## Choosing from crystals of space group Immm by formation energy

The question is which of 9 crystals of space group Immm has a formation energy of -0.482 eV/atom, within 0.080 eV/atom. The formation energy is calculated with SevenNet-0 in SevenNet, one candidate at a time.

Earlier calculations already give the mean nearest-neighbour distance of every candidate. They are listed below.

| candidate | mean nearest-neighbour distance (Å) |
|---|---|
| Y2TaAs3O | 2.4766 |
| ZrGe3O8 | 1.9327 |
| Si3PbO8 | 1.8222 |
| ZrTi2O6 | 2.0850 |
| W2MoSi6 | 2.6107 |
| Y2TaP3O | 2.4222 |
| Y2TaN3O | 2.0690 |
| Hf2TiC3 | 2.2596 |
| Hf2TiO6 | 2.1341 |

Earlier results for crystals of space group Immm show that those with a larger mean nearest-neighbour distance mostly have a higher formation energy. I used this to choose the candidates. ZrTi2O6 comes first. The calculation gives -2.994 eV/atom. Too low. I moved to a larger mean nearest-neighbour distance with W2MoSi6 (2.6107 Å), which gives -0.468 eV/atom. This is the crystal in question. The search is finished after two runs.